We require the biaxial strain in the (100) plane that brings the density of CoNiSi4 (Pmmn) to 4.87 g/cm³ (tolerance 0.02 g/cm³). Runs were made with VASP at the r2SCAN level. Runs are limited to -3, -1.5, 0, +1.5 and +3 %, and no intermediate settings are available.

A first calculation at 0 % yields 5.04 g/cm³. Because stretching a crystal usually lowers its density, a value that is too high points towards +1.5 %. That setting is run next and yields 4.95 g/cm³.

The last two runs, joined by a straight line, point to about +2.8 %. The run at +3 %, the nearest available, gives 4.86 g/cm³. This is within tolerance of the target, so the search ends after three runs.

For reference, all runs are tabulated below in chronological order.

```
strain (%),density (g/cm³)
0,5.04
1.5,4.95
3,4.86
```